For GaInN2 (P3m1), the biaxial strain in the (10-10) plane is sought at which the volume per atom equals 13.93 Å³ within a tolerance of 0.03 Å³. The calculations use optB88-vdW in CP2K. At settings other than -1, 0, +1 and +2 %, no runs could be done.

The search begins at 0 %, where the result is 14.08 Å³. It is known that stretching a crystal usually gives it more volume. With the current value too high, the search therefore moves to -1 %, where the result is 13.91 Å³. This result is close enough to the target of 13.93 Å³, so the search stops here, after two runs in total.